Our task is to find the strain along [100] under uniaxial stress at which La4B2N5 (C2/m) has a density of 6.655 g/cm³, within 0.005 g/cm³. Calculations with PBEsol, run in Quantum ESPRESSO 7.5, will answer it. We can carry out runs at -1.6, -0.8, 0, +0.8 and +1.6 % and at no other settings.

The search opens with a run at 0 %, which gives 6.705 g/cm³. So far the value is too high. Physics gives a clear hint here: stretching a crystal usually lowers its density. Following that hint, we move to +0.8 % and obtain 6.680 g/cm³. A straight line through the last two runs reaches the target at about +1.60 %. The nearest setting available is +1.6 %, which gives 6.656 g/cm³. This is within the tolerance, and the search ends here after three runs.

To keep track of the procedure, the table below shows every run in turn, from the first to the last.

| strain (%) | density (g/cm³) |
|---|---|
| 0 | 6.705 |
| 0.8 | 6.680 |
| 1.6 | 6.656 |